For SiC (Amm2), the volume per atom should reach 11.324 Å³, within 0.020 Å³. The task is to find the biaxial strain in the (001) plane at which this happens. Each run is a PBEsol calculation in VASP. The set of possible settings is 0, +1, +2 and +3 %, and no others can be run.

A first run is made at 0 %. It gives 10.877 Å³. So far the result is too low. Since stretching a crystal usually gives it more volume, the next setting should be +2 %. The run with +2 % gives 11.172 Å³. I drew a straight line through the last two results. It meets the target at about +3.0 %. The nearest setting is +3 %, which gives 11.318 Å³. This result is within the tolerance of the target. The search ends here.

The table below lists all runs described above, in the order they were made.

| strain (%) | volume per atom (Å³) |
|---|---|
| 0 | 10.877 |
| 2 | 11.172 |
| 3 | 11.318 |